Among 10 crystals that contain magnesium, we want one with a formation energy of -3.1428 eV/atom, accepting a deviation of up to 0.1000 eV/atom. The candidates are run one by one with LDA in VASP. For each candidate, the mean nearest-neighbour distance is known from previous calculations, as listed below.

\begin{tabular}{lrr}
\hline
candidate & structure & mean nearest-neighbour distance (Å) \\
\hline
MgZnSe2 & P6\_3mc & 2.448 \\
MgMn2Se4 & spinel & 2.440 \\
MgNbO3 & cubic perovskite & 2.148 \\
SrMgO2 & R-3m & 2.269 \\
MgPbS2 & R3m & 2.513 \\
Mg2GaAgTe4 & I-42m & 2.662 \\
MgZnF4 & Cmmm & 1.964 \\
Mg2ZnO3 & P-3m1 & 2.083 \\
MgTe & zinc blende & 2.764 \\
Mg4Bi2Se & P4/mmm & 2.847 \\
\hline
\end{tabular}

For crystals that contain magnesium, previous results suggest that the mean nearest-neighbour distance and the formation energy tend to rise together: a larger mean nearest-neighbour distance mostly means a higher formation energy. The search makes use of this. For the first candidate, MgPbS2, the result is -0.8806 eV/atom. Too high. We therefore moved to a smaller mean nearest-neighbour distance and took MgZnF4, with 1.964 Å. It yields -3.1632 eV/atom. This is within the tolerance, so this crystal is the one sought.